**Matching a set mean nearest-neighbour distance within crystals of three elements**

This entry identifies which of 10 crystals of three elements has a mean nearest-neighbour distance of 2.44 Å, within 0.02 Å. It calculates the mean nearest-neighbour distance for one candidate at a time with MACE-MPA-0 in MACE.

For every candidate, the mean atomic mass is already known and appears in the table.

```
candidate	structure	mean atomic mass (u)
Fe5Rh4Ir	P4/m	88
NbAl5Ir2	I4/mmm	77
CrBiO3	R32	62
Zr3Hf3C4	P3m1	86
CaTa2O6	P4_2/mnm	55
Ge3Pb2C	P3m1	107
Ag3AuSn4	C2/m	124
GaInSe3	R3c	84
ZrSi2Ge3	I-4m2	61
Fe2CoPd	Amm2	69
```

For crystals of three elements, earlier results link a higher mean atomic mass to a larger mean nearest-neighbour distance in most cases. The choice of the next candidate follows this trend.

The search starts with NbAl5Ir2, whose mean nearest-neighbour distance comes out at 2.58 Å.

Too high. A candidate with a lower mean atomic mass follows, namely ZrSi2Ge3 at 61 u, and yields 2.45 Å.

The crystal therefore fits the target, which ends the search.